Density of SiGe (R-3m) as a function of biaxial strain in the (0001) plane

For SiGe (R-3m), the biaxial strain in the (0001) plane is sought at which the density equals 3.77 g/cm³ to within 0.01 g/cm³. Each run uses optB88-vdW in CP2K 2026.2. The available settings are limited to -0.75, 0, +0.75 and +1.5 %.

At +0.75 %, the first run yields 3.73 g/cm³.

It is known that stretching a crystal usually lowers its density. With the value so far too low, the search moves to 0 %, which yields 3.77 g/cm³.

The result lies within the tolerance, so the search stops here.